This search varies the biaxial strain in the (001) plane for W3Mo2 (Fmmm). The target volume per atom is 15.210 Å³, within 0.030 Å³. Each run is a calculation with EAM in LAMMPS. Only the settings -3, -2, -1 and 0 % can be computed.

The search starts at 0 %. The result is 15.794 Å³. The value so far is too high. Since stretching a crystal usually gives it more volume, the next setting is -2 %. It gives 15.417 Å³. A linear estimate from the last two runs gives about -3.1 %. The run is made at -3 %, the nearest setting. Result: 15.226 Å³. The result is close enough to the target. No further run is needed.